Adjusting the share of Hg replaced by Mg to set the volume per atom of HgTe (zinc blende)

We sought the share of Hg replaced by Mg at which the volume per atom of HgTe (zinc blende) reaches 35.65 Å³, within 0.09 Å³, using r2SCAN calculations in VASP 6.6.1. Runs can be carried out only at 0, 25, 50, 75 and 100 %, with no intermediate settings.

Starting at 25 %, we obtain 35.08 Å³.

The result lies below the target. Because the direction of change is not yet known, a second run at 0 % was performed, which gives 35.59 Å³.

This agrees with the target of 35.65 Å³ within the tolerance, and the search therefore ends here.